The density of Ti3TaSi4 (Pmmm) should come to 6.32 g/cm³, within 0.01 g/cm³. Runs with r2SCAN in VASP search for the pressure that gives it. Calculations can be done at 0, 1.5, 3 and 4.5 GPa and at no other settings.

The first run, at 3 GPa, gives 6.26 g/cm³.

The current result is too low. This points to 4.5 GPa, because pressure raises the density, and the run at 4.5 GPa gives 6.32 g/cm³. That is close enough to the target of 6.32 g/cm³, and the search stops after two runs.